The aim was to find the pressure for which ScAl3B2N6 (P3m1) has a lattice parameter c of 14.6182 Å, to a tolerance of 0.0200 Å. Calculations were carried out with PBE in Quantum ESPRESSO. Runs are available at 0, 4, 8 and 16 GPa and at no other settings.

The first run was performed at 0 GPa and gave 14.8167 Å. The current result was too high, and given that pressure usually shortens the lattice parameters, the appropriate next setting was 4 GPa. This run returned 14.7478 Å. A straight line through the last two points reaches the target at about 11.5 GPa. The nearest available setting is 8 GPa, which gave 14.6845 Å. The last two results, joined by a straight line, point to about 12.2 GPa. A calculation at the nearest available setting, 16 GPa, gave 14.5711 Å. Although the target of 14.6182 Å is bracketed by the results for 8 GPa and 16 GPa, two neighbouring settings, neither lies within the tolerance, so the search stops without a match. The closest result is 14.5711 Å, obtained with 16 GPa. Interpolating linearly, the target would be reached at roughly 12.7 GPa.